Aim of these runs: find the biaxial strain in the (0001) plane at which the mean nearest-neighbour distance of CrFeNi2P2 (P-62m) comes to 2.31 Å within 0.01 Å. Method: PBE, program: VASP 6.6.1. My calculations are restricted to -3, -1.5, 0, +1.5 and +3 %, so the answer has to come from those runs.

Starting point: 0 %, giving 2.25 Å. The value so far is too low. Since stretching a crystal usually moves its atoms apart, I moved to +1.5 %, which gives 2.28 Å. Taking the last two points as a straight line puts the target at roughly +3.0 %, so I go to +3 %, the nearest setting. It gives 2.31 Å. Close enough to 2.31 Å. I stop the search after three runs.